Tuning the electron affinity of Ge2PBr (single layer) through the biaxial strain in its plane

At which biaxial strain in its plane does Ge2PBr (single layer) reach an electron affinity of 4.34 eV, within 0.03 eV? This is answered with r2SCAN calculations in GPAW. All crystal structures had previously been relaxed using PBEsol. Only the settings -2, -1, +1 and +2 % are available for calculation.

A first calculation at −1 % gives 4.18 eV. The value lies too low. To find which way to go, the next run is at +2 %, and it gives 4.42 eV. The last two runs, joined by a straight line, point to about +1.0 %. The closest available setting, +1 %, gives 4.29 eV. No available setting meets the target of 4.34 eV within the tolerance. The target falls between the results for +1 % and +2 %, which are adjacent settings. Of these two, +1 % comes closest, with 4.29 eV. Linear interpolation places the target at about +1.4 %.